This search determines which of 8 crystals that contain gallium reaches a volume per atom of 24.60 Å³ within 0.20 Å³. The volume per atom is obtained with r2SCAN+D3(BJ) in GPAW 26.7.0, for one candidate per run. Known values of mean atomic mass for all candidates:

```
candidate           mean atomic mass (u)
GaBi5Te5Se4 (P3m1)                137.90
AlGaIn2N4 (Pm)                     47.80
AlGa3As2P2 (Cm)                    55.99
GaInS2 (R3m)                       62.17
Ga2TeS (R3m)                       74.78
GaInSe2 (P-6m2)                    85.62
Ga6In2Se5S3 (P3m1)                 71.19
Ga2HgS4 (I-4)                      66.90
```

Earlier results for crystals that contain gallium show that those with a higher mean atomic mass mostly have a larger volume per atom. This guides the choice of candidates.

Candidate 1: GaInSe2. Calculated volume per atom: 26.80 Å³. To lower the result, Ga6In2Se5S3 is chosen, whose mean atomic mass is lower (71.19 u). Its value is 24.53 Å³. The search is complete: the crystal sought has been identified after two runs.